For TiWO4 (Pmn2_1), the biaxial strain in the (001) plane is sought at which the mean nearest-neighbour distance equals 1.9479 Å, with a tolerance of 0.0006 Å. The values are obtained from calculations with PBEsol in VASP 6.6.1. The set of permitted settings comprises -2, -1, 0, +1 and +2 % and nothing beyond these.

At 0 %, the first run produces a value of 1.9411 Å.

It is known that stretching a crystal usually moves its atoms apart. As the value at this stage is too low, the search proceeds to +2 %, which gives 1.9478 Å. The result is therefore close enough to the target of 1.9479 Å, and the search ends after two runs.